From 9 sheets that contain tungsten, find one with a minimum direct gap of 0.33 eV, to within 0.05 eV. Candidates are calculated singly with PBE in CP2K. Given data: the mean nearest-neighbour distance of every candidate, taken from earlier calculations.

| candidate | mean nearest-neighbour distance (Å) |
|---|---|
| WMoSeS3 | 2.4352 |
| W3Se2S4 | 2.4427 |
| WO2 | 2.0427 |
| WPBr | 2.5186 |
| WMoTe3S | 2.5791 |
| W2MoSe3S3 | 2.4564 |
| Cu2WS4 | 2.2705 |
| WPCl | 2.4715 |
| WMoO4 | 2.0304 |

Among sheets that contain tungsten, a larger mean nearest-neighbour distance has mostly gone with a smaller minimum direct gap in earlier results, so the search uses this as a guide.

Starting with W2MoSe3S3, the result is 1.62 eV. Above the target: a larger mean nearest-neighbour distance is needed, and WPBr, at 2.5186 Å, gives 0.32 eV. Here the crystal meets the target of 0.33 eV, and no further candidates need checking.